# Target mean nearest-neighbour distance of PbF2 (fluorite): determination of the share of Pb replaced by Hg

Target: a mean nearest-neighbour distance of 2.39 Å for PbF2 (fluorite), within 0.01 Å, set by share of Pb replaced by Hg. Runs use LDA in GPAW 26.7.0. The choice of setting is restricted to 0, 25, 50, 75 and 100 %.

First run: 25 %, with 2.42 Å.

The result exceeds the target, and one run cannot show the way, so a run at 50 % follows. It yields 2.41 Å.

Right direction, too short a step. The next run, further on at 75 %, gives 2.39 Å.

The result is within the tolerance, so the search stops here, after three runs.